A value of the biaxial strain in the (001) plane is looked for at which the volume per atom of TiTaSiGe (Pmmm) lies within 0.03 Å³ of 15.82 Å³. The calculations are done in MACE with MACE-MPA-0. For this question, the settings at which runs can be carried out are -2, -1, 0, +1 and +2 %, and no others.

The first run is made at 0 %, and a value of 15.95 Å³ is obtained.

A value that is too high has been obtained. As stretching a crystal usually gives it more volume, the next run is made at -1 %. This run yields 15.81 Å³.

The difference from the target, 15.82 Å³, is now within the tolerance, so the search can be ended.

If the runs are interpolated, exactly 15.82 Å³ would be reached at about -0.93 %.